Calculations with PBEsol in the unnamed plane-wave code were run for CdAs2 (I4_122) to find the share of As replaced by P giving a lattice parameter c of 4.61 Å, within 0.01 Å. Runs could be carried out only at 0, 25, 50, 75 and 100 %.

A first run was made at 75 %. It gave 4.49 Å.

The value was below the target. Since a single run gave no direction, we tried 25 % next, which gave 4.61 Å. That result was close enough to 4.61 Å, so the search stopped after two runs.